To find which of 11 crystals of space group Imm2 reaches an electronic permittivity of 8.301 (within 0.300), I ran PBEsol in the unnamed code on one candidate after another. Earlier calculations give the band gap of each candidate, listed in the table below.

```
candidate   band gap (eV)
BaHf2PbO6            3.56
NaLiC2               3.33
Al2GaAsP2            1.34
Be4CdSe4S            2.22
Na5LiC6              3.31
Al2Ga2InN5           1.48
SrHf2PbO6            3.39
Al5As4P              1.30
BaSrZr2O6            3.51
Zn2BeTe3             1.88
CaHf2PbO6            3.27
```

For crystals of space group Imm2, earlier results show that those with a larger band gap mostly have a lower electronic permittivity, so I used that to guide the choice.

The first candidate is Be4CdSe4S, and its electronic permittivity comes out as 6.304. To bring the value up, Al2GaAsP2 is chosen for its smaller band gap (1.34 eV). Result: 9.573. With the value too high, the next candidate is Zn2BeTe3, with a larger band gap (1.88 eV). It yields 8.508. This crystal is the one I was searching for.